Which of the 8 crystals of space group Imm2 has a band gap of 1.27 eV? A result within 0.05 eV is accepted, and the band gap is obtained for each candidate separately from PBE calculations in VASP 6.6.1. The mean atomic mass of each candidate is already known and is listed below.

\begin{tabular}{lr}
\hline
candidate & mean atomic mass (u) \\
\hline
Al5Sb2As3 & 60.3 \\
Ga3Bi2P & 109.7 \\
Al2CoPt & 77.0 \\
TaNbCS & 79.5 \\
Al6GaAs6N & 49.7 \\
In3As2P & 87.5 \\
Zn4CdSe4S & 72.2 \\
ScTa2AlO8 & 46.8 \\
\hline
\end{tabular}

The selection is guided by earlier results for crystals of space group Imm2, in which a higher mean atomic mass mostly accompanies a smaller band gap. The first candidate is Al2CoPt, and its band gap is found to be 0.00 eV. This is too low, so a crystal with a lower mean atomic mass is taken next: ScTa2AlO8, whose mean atomic mass is 46.8 u. It gives 2.73 eV. The linear estimate from the last two results is a mean atomic mass of about 63.0 u. Since Al5Sb2As3, at 60.3 u, is the closest candidate remaining, it is calculated next, giving 0.84 eV. A straight-line estimate gives a mean atomic mass of approximately 57.2 u for the target. Of the candidates left, Al6GaAs6N lies nearest, at 49.7 u, and a value of 0.96 eV is found. On the basis of the results obtained and the rule used to guide the search, the required crystal is expected to have a mean atomic mass between 46.8 u and 49.7 u. None of the candidates not yet calculated falls within this interval. The closest value found is that of Al6GaAs6N, 0.96 eV, and the search is therefore ended after four runs.